**In search of the right pressure: the volume per atom of Zn2TeSe (P3m1)**

At which pressure does the volume per atom of Zn2TeSe (P3m1) reach 24.27 Å³, within 0.10 Å³? Calculations with PBEsol in GPAW are used to answer this question. Within this study, a crystal can be computed at 0, 2, 4, 6 and 8 GPa only.

The search begins at 0 GPa, where the result is 25.01 Å³.

It is well established that pressure lowers the volume per atom. As the current result was too high, the setting 2 GPa was the sensible next choice, and it returned 24.21 Å³.

With this result inside the tolerance, the search is complete after two runs.

For exactly 24.27 Å³, interpolation between the runs gives a setting of about 1.85 GPa.